We want to find, among 13 crystals that contain barium, one whose maximum zone-centre phonon frequency without LO shift is 205.9 cm⁻¹ to within 20.0 cm⁻¹. Each candidate is calculated in turn with PET-OMAD-S in UPET 0.3.1. Below, each candidate is shown with its mean atomic mass, known beforehand.

| candidate | mean atomic mass (u) |
|---|---|
| Ba2ZrS4 (I4/mmm) | 71 |
| BaPd5 (P6/mmm) | 112 |
| BaSr2TiCrO8 (R3m) | 42 |
| BaTaSe2 (P-6m2) | 119 |
| BaTiO3 (P4mm) | 47 |
| Ba3Se2S (Immm) | 100 |
| BaLaBi (Imm2) | 162 |
| Ba2TiSbS6 (P-3m1) | 64 |
| BaGe2 (CdI2 type) | 94 |
| BaAl4 (I4/mmm) | 49 |
| BaNiS3 (P6_3/mmc) | 58 |
| BaHg3 (Cu3Au type) | 185 |
| BaCuSF (P4/nmm) | 63 |

The choice is guided by a pattern seen in earlier results for crystals that contain barium: a higher mean atomic mass mostly comes with a lower maximum zone-centre phonon frequency without LO shift. The search begins with Ba2TiSbS6, at 339.3 cm⁻¹. Because the result is too high, we choose BaGe2 next, whose mean atomic mass of 94 u is higher. Its value is 213.6 cm⁻¹. This is the crystal we were looking for, so the search ends here, after two runs.